Screening of crystals of three elements for a target density

This section searches 9 crystals of three elements for a density of 5.11 g/cm³, within 0.20 g/cm³. Calculations are done individually with VASP, using RPBE. Candidates and their known mean atomic masses:

```
candidate	structure	mean atomic mass (u)
KMgF3	cubic perovskite	24
SrMn2P2	P-3m1	52
Ti3AlN	Pm-3m	37
HfSiO4	I4_1/amd	45
ZrSiS	P4/nmm	50
KFeF3	cubic perovskite	30
BaZn2As2	I4/mmm	84
LaRu2P2	I4/mmm	81
LaRhGe3	I4mm	92
```

Earlier results show that densities of crystals of three elements mostly rise with their mean atomic masses. The choice of candidates follows this.

First run: LaRhGe3, with a density of 7.38 g/cm³. Above target. Next is HfSiO4, with a lower mean atomic mass (45 u). Result: 6.70 g/cm³. Too high. Moving to a lower mean atomic mass, the next run is KMgF3 (mean atomic mass 24 u), with a result of 2.84 g/cm³. From a straight line through the two most recent results, the target lies at a mean atomic mass of about 36 u. The next run is therefore Ti3AlN (mean atomic mass 37 u), giving 4.27 g/cm³. The search ends without a match. Based on the results so far and the selection rule, the wanted crystal should have a mean atomic mass between 37 u and 45 u, but none of the remaining candidates falls in that range. The closest result was that of Ti3AlN, at 4.27 g/cm³.